The question is at which biaxial strain in the (0001) plane the strain normal to the plane of MgSiO3 (R-3) reaches −0.812 %, within 0.090 %, and rigid-ion Morse calculations in LAMMPS are used to find it. Only -3, -1.5, +1.5 and +3 % are available as settings for the runs.

The first run, at +3 %, gives −1.081 %. Because a crystal that is stretched in a plane usually gets thinner across it, a result that is too low points toward −1.5 %. Running that setting gives 0.737 %.

With the target bracketed by −1.5 % and +3 %, a run at +1.5 % between them comes out at −0.630 %. The search ends without a match. Between +1.5 % and +3 %, two adjacent settings, the result passes through −0.812 %, but neither falls within the tolerance. The nearer of the two is +1.5 %, giving −0.630 %, and a linear estimate places the target near +2.1 %.